The aim was to find which of 11 crystals of four elements has a mean nearest-neighbour distance of 2.1109 Å, within 0.0200 Å. Candidates were calculated one after another using PBEsol in the unnamed plane-wave code. The following table lists the mean atomic mass, which is known for every candidate.

| candidate | structure | mean atomic mass (u) |
|---|---|---|
| BaTiTeO2 | I4mm | 69 |
| LaYPt4Pb4 | P4mm | 184 |
| ZrTiVN3 | I4mm | 39 |
| AlIn2PN2 | Pm | 53 |
| Sr2HfRuO6 | I4/m | 55 |
| Zn6Te3SeS2 | P-4m2 | 77 |
| Zn2Hg3Pb3Se8 | Cmm2 | 124 |
| Ti3WSi2Ge2 | Pm | 66 |
| Zr2CdPbS6 | Pmm2 | 69 |
| TiVWC | P6_3mc | 74 |
| KSi2BO6 | P2_12_12_1 | 20 |

Among crystals of four elements, a higher mean atomic mass mostly goes with a larger mean nearest-neighbour distance, according to earlier results. We use this to guide the search.

We started with ZrTiVN3, which gave 2.0527 Å.

The value was too low. The next candidate, AlIn2PN2, has a higher mean atomic mass of 53 u, and it gave 2.1094 Å.

It is therefore the crystal that was looked for. The search required two runs.